Reaching a set band gap in BaSrZr2O6 (Amm2) by adjusting the biaxial strain in the (001) plane

This section searches for the biaxial strain in the (001) plane at which BaSrZr2O6 (Amm2) has a band gap of 3.4 eV, within 0.1 eV. The runs use r2SCAN in VASP. For the crystal structures, a prior relaxation with PBEsol was used. The data set covers 0, +1.2, +2.4 and +3.6 % and no intermediate settings.

The first run, at 0 %, gives 3.8 eV. Starting from an end of the range produced a value that was too high, so all remaining candidates lie on one side. Next in line is +1.2 %, with a result of 3.7 eV. The change went the right way and fell short, so the search continues to +3.6 %, where the result is 3.4 eV. This is within the tolerance, so the search ends here.